We search among 12 crystals of two elements for one with a minimum optical phonon frequency of 311.4 cm⁻¹. A difference of 10.0 cm⁻¹ is allowed. Each candidate is calculated in turn with BLYP in VASP 6.6.1. Each candidate's mean atomic mass is known in advance. It is listed below.

| candidate | structure | mean atomic mass (u) |
|---|---|---|
| MgB2 | P6/mmm | 15.31 |
| TaB2 | P6/mmm | 67.52 |
| InP | wurtzite | 72.90 |
| AlN | wurtzite | 20.49 |
| AlP | wurtzite | 28.98 |
| BP | wurtzite | 20.89 |
| MnB2 | P6/mmm | 25.52 |
| Li2O | antifluorite | 9.96 |
| GaP | wurtzite | 50.35 |
| SiGe | Pmma | 50.36 |
| AlSb | wurtzite | 74.37 |
| SiC | Pmma | 20.05 |

Earlier results for crystals of two elements show a pattern. Those with a higher mean atomic mass mostly have a lower minimum optical phonon frequency. We use this to choose the next candidate. First we calculate AlN. Its minimum optical phonon frequency is 244.9 cm⁻¹. Too low. We need a lower mean atomic mass, so we take Li2O (9.96 u). It gives 413.1 cm⁻¹. A linear estimate through the two most recent results gives a mean atomic mass of about 16.33 u. Of the candidates still available, MgB2 lies nearest at 15.31 u, and its result is 311.1 cm⁻¹. It is within the tolerance, so the search ends with this crystal.